Among 10 hafnium-doped crystals, one was sought with a substitution energy of −0.7 eV, within 0.1 eV. The PBEsol calculations, run in VASP, took one candidate at a time. Earlier calculations had already given the distance to the site's neighbours of each candidate, as listed below.

| candidate | crystal structure | defect | mean distance to neighbours (Å) |
|---|---|---|---|
| ZrTaN2 | P-6m2 | Hf-doped, cell of 36 atoms | 2.25 |
| TaNb2VN4 | Pmm2 | Hf-doped, cell of 32 atoms | 2.20 |
| YOs2 | P6_3/mmc | Hf-doped, cell of 36 atoms | 3.10 |
| Ti3VSi8 | C222 | Hf-doped, cell of 24 atoms | 2.72 |
| BaSrTi2O6 | Pmm2 | Hf-doped, cell of 40 atoms | 2.05 |
| TiO2 | P3_121 | Hf-doped, cell of 27 atoms | 1.93 |
| CaPd2Ge2 | I4/mmm | Hf-doped, cell of 25 atoms | 3.23 |
| YIr2 | cubic Laves | Hf-doped, cell of 24 atoms | 3.10 |
| LuVS4 | I4_1/amd | Hf-doped, cell of 36 atoms | 2.31 |
| ScIr2 | cubic Laves | Hf-doped, cell of 24 atoms | 3.07 |

This rule held for hafnium-doped crystals in earlier results: those with a larger distance to the site's neighbours mostly had a higher substitution energy. It shaped the order of the search.

1. Hf-doped CaPd2Ge2 was calculated first. Its substitution energy came to 1.4 eV.
2. That was too high, so the next candidate had a smaller distance to the site's neighbours: Hf-doped TiO2, with 1.93 Å. It gave −0.7 eV.

With that result, the search had found its crystal after two runs.